# Finding the biaxial strain in the (100) plane at which InCu7O4 (C2/m) reaches a target volume per atom

In this protocol the biaxial strain in the (100) plane is varied until the volume per atom of InCu7O4 (C2/m), calculated with MACE-MPA-0 in MACE, matches 14.36 Å³ within 0.01 Å³. Within the present set of calculations, the setting can take only the values -3, -2, -1 and 0 %, and values in between are not accessible.

Starting at 0 %, we obtain 14.44 Å³. As the current result is too high and stretching a crystal usually gives it more volume, the search continues on the side this indicates, with -2 %. That run gives 14.29 Å³. Drawing a straight line through the two most recent results, we estimate that the target is reached near -1.1 %. We therefore run at -1 %, the closest available setting, and obtain 14.37 Å³. That is close enough to the target, so the search stops at this point, having taken three runs.